## Selection of a crystal with a target band gap from crystals that contain aluminium

Calculations with PBE in SIESTA were performed for one candidate at a time, in order to identify among 12 crystals that contain aluminium one whose band gap is 0.731 eV, within 0.100 eV. The structures used had been relaxed beforehand with PBEsol.

For all candidates, the mean atomic mass is known in advance, as listed below.

| candidate | structure | mean atomic mass (u) |
|---|---|---|
| Al4SbAs3 | R3m | 57 |
| AlSn3N | Pm-3m | 79 |
| Al4CuIr | P4/mmm | 61 |
| Sc2AlGaN4 | Cm | 30 |
| Sc2AlGaSb4 | P3m1 | 84 |
| AlB3As2P2 | Cm | 34 |
| ScZn2Al3O8 | R-3m | 27 |
| AlIn3AsN3 | P3m1 | 61 |
| ZrAl2PbO6 | R32 | 45 |
| Al2GaAsP2 | P3m1 | 43 |
| Sc2AlInO6 | Cm | 33 |
| Al2Cu2Au3Pd2 | P3m1 | 109 |

In the search, use was made of the tendency, seen in earlier results for crystals that contain aluminium, of a higher mean atomic mass to go mostly with a smaller band gap.

The calculation for Al4CuIr, taken first, gave 0.000 eV. This result is too low, so a candidate with a lower mean atomic mass was taken next: ZrAl2PbO6, with a mean atomic mass of 45 u. It gave 2.081 eV. Drawing a straight line through the last two results gives a mean atomic mass of about 55 u. Calculation of Al4SbAs3, the nearest remaining candidate at 57 u, yielded 0.741 eV. This crystal is thus the one that was looked for, and no further candidates were calculated.